**Finding a crystal with a chosen substitution energy among silicon-doped crystals**

The question here is which of 12 silicon-doped crystals has a substitution energy of 3.331 eV, within 0.200 eV. We calculate the substitution energy for one candidate at a time, using r2SCAN in VASP 6.6.1. For each candidate, the change in volume per atom from earlier calculations is listed here.

```
candidate   crystal structure                      defect  change in volume (%)
GaAl3N4                    Cm  Si-doped, cell of 32 atoms                −0.224
Ga2In3N5                  R3m  Si-doped, cell of 30 atoms                 4.182
Sc2GaInO6                  R3  Si-doped, cell of 40 atoms                −0.163
Ti4As3                  I-43d  Si-doped, cell of 28 atoms                −0.369
CdGeO3                   R-3c  Si-doped, cell of 40 atoms                −1.407
Mg3ZnGe2O8               R-3m  Si-doped, cell of 28 atoms                −1.672
Al3AsPN                  P3m1  Si-doped, cell of 24 atoms                 0.811
SrCuP                P6_3/mmc  Si-doped, cell of 24 atoms                 1.153
CuCSN                  P6_3mc  Si-doped, cell of 32 atoms                 1.393
AlGaAsP                  P3m1  Si-doped, cell of 32 atoms                −0.282
KNa2AsO4                I-42m  Si-doped, cell of 32 atoms                −0.544
KPTeH2O3                   Cm  Si-doped, cell of 32 atoms                 1.326
```

Earlier results for silicon-doped crystals show that those with a larger change in volume per atom mostly also have a higher substitution energy. We used this to guide the choice of candidates.

The first candidate is Si-doped Ga2In3N5, and its substitution energy comes out as 3.845 eV. Too high, so we move to a smaller change in volume per atom. The candidate Si-doped CuCSN has 1.393 % and gives 3.435 eV. Since this crystal meets the target, we stop here.